This section describes a search over 8 films that contain scandium. The target is a work function of 2.94 eV, with a tolerance of 0.04 eV, and each work function is computed with r2SCAN+D3(BJ) in the unnamed plane-wave code, one candidate at a time.

The candidates and their mean nearest-neighbour distance, as known from earlier calculations, are these:

| candidate | crystal structure | film | mean nearest-neighbour distance (Å) |
|---|---|---|---|
| Sc6In2O(111) | Fm-3m | 5.1 Å | 2.431 |
| Sc4InN5(100) | C2/m | 4.6 Å | 2.002 |
| MgSc2Cu3Si3(10-10) | – | 11 Å, Mg at the surface | 2.529 |
| Sc2CdCu3Si3(10-10) | – | 11 Å, Cd at the surface | 2.526 |
| ScInN2(11-20) | R-3m | 4.9 Å | 2.185 |
| ScCuSi(10-10) | – | 11 Å, Sc at the surface | 2.534 |
| Sc2VN3(10-10) | P-3m1 | 13.3 Å | 2.071 |
| Sc4AlGaN6(010) | C2/m | 4.6 Å | 2.093 |

Earlier results for films that contain scandium show that those with a larger mean nearest-neighbour distance mostly also have a larger work function. We used this to guide the choice of candidates.

First we calculate Sc6In2O(111) and obtain 3.98 eV.

Too high, so we move to a smaller mean nearest-neighbour distance. The candidate Sc2VN3(10-10) has 2.071 Å and gives 2.93 eV.

That matches the target of 2.94 eV, and the search stops after two runs.